### Volume per atom of TaNbCo4 (F-43m) as a function of strain along [001] under uniaxial stress

For TaNbCo4 (F-43m), which strain along [001] under uniaxial stress gives a volume per atom of 12.667 Å³, within 0.009 Å³? Each run is a PBE calculation in VASP 6.6.1. Only the following settings are available: -1, 0, +1 and +2 %.

At +1 %, the first run gives 12.687 Å³. Because stretching a crystal usually gives it more volume and the current value is too high, the next setting to try is -1 %. This yields 12.595 Å³. The target lies between the results at -1 % and +1 %. The next run is at 0 %, between them. It gives 12.640 Å³. No setting meets the tolerance. 0 % and +1 % are neighbouring settings. The target 12.667 Å³ lies between their results, but neither result is close enough. The closer one is +1 %, with 12.687 Å³. A straight line between the two results reaches the target at about +0.6 %.